## Tuning the density of CdSe (wurtzite) by biaxial strain in the (0001) plane

At what biaxial strain in the (0001) plane would the density of CdSe (wurtzite) reach 5.48 g/cm³, within 0.01 g/cm³? Calculations with SevenNet-0+D3(BJ) in SevenNet were used to find out. Only a fixed set of settings was available for the simulations: -0.75, 0, +0.75 and +1.5 %.

The first run, at +1.5 %, gave 5.44 g/cm³. The value so far was too low. Since stretching a crystal usually lowers its density, the next run used 0 %, which gave 5.52 g/cm³.

According to a linear estimate from the last two points, the target lay at about +0.75 %. The run at +0.75 %, the nearest setting, gave 5.48 g/cm³. At +0.75 %, with 5.48 g/cm³, the target of 5.48 g/cm³ was met. The search took three runs.

The following table gathers the runs described so far, from first to last.

```json
[
  {"strain (%)": 1.5, "density (g/cm³)": 5.44},
  {"strain (%)": 0, "density (g/cm³)": 5.52},
  {"strain (%)": 0.75, "density (g/cm³)": 5.48}
]
```